Using VASP 6.6.1 with PBEsol, we search for the biaxial strain in the (100) plane giving SnO2 (rutile) a band gap of 1.202 eV, within 0.030 eV. Only the settings -3.6, -2.4, -1.2 and 0 % are available for runs.

We start at −1.2 % and obtain 1.029 eV. This lies below the target. A second run at −3.6 % sets the direction and gives 1.450 eV. Drawing a straight line through the last two points puts the target near −2.2 %. We run the closest available setting, −2.4 %, and get 1.222 eV. Since this falls within the tolerance, no further run is needed.